**Target effective hole mass among crystals that contain aluminium**

The task is to find, among 10 crystals that contain aluminium, a crystal with an effective hole mass of 0.632 mₑ, within 0.060 mₑ. Candidates are calculated one at a time with PBE in the unnamed code.

Values of band gap for all candidates are available from previous calculations:

```
candidate           band gap (eV)
Al5GaAs3P3 (P31m)           1.357
AlGa5N6 (R3)                2.081
La2ScAlO6 (P4/mmm)          2.951
Be2Al3GaO8 (Pm)             3.772
AlN (wurtzite)              4.034
Al2AsP (P-4m2)              1.489
Al2GaIn2P5 (Pm)             1.202
AlGa3In2P6 (P3m1)           0.666
AlGaWO6 (P-42_1m)           1.379
Al2GaIn3N6 (C2/m)           1.147
```

Among crystals that contain aluminium, those with a larger band gap have mostly had a larger effective hole mass in earlier results, and the search uses this as a guide.

Candidate 1 is AlGaWO6, and the result is 1.743 mₑ. The value lies above the target, so AlGa3In2P6, whose band gap is smaller at 0.666 eV, is calculated next. It gives 0.247 mₑ. A linear estimate based on the last two results points to a band gap of about 0.849 eV, and Al2GaIn3N6, the nearest remaining candidate at 1.147 eV, yields 0.593 mₑ. The search ends here, since this crystal meets the target within the tolerance.